Finding the pressure that gives Si3GeO8 (P3) a chosen volume per atom

For Si3GeO8 (P3), the goal is a volume per atom of 15.221 Å³, with a tolerance of 0.090 Å³. The setting to vary is the pressure, and each run is a PET-OMAD-S+D3(BJ) calculation in UPET. The available runs cover 0, 1.5, 3 and 6 GPa and nothing in between.

Starting from 0 GPa, the calculation gives 15.842 Å³. It is known that pressure lowers the volume per atom. With the current value too high, the search moves to 3 GPa and obtains 14.780 Å³.

Drawing a straight line through the last two points puts the target near 1.8 GPa. The closest setting we can use is 1.5 GPa, and it yields 15.243 Å³. This lies close enough to the target to end the search.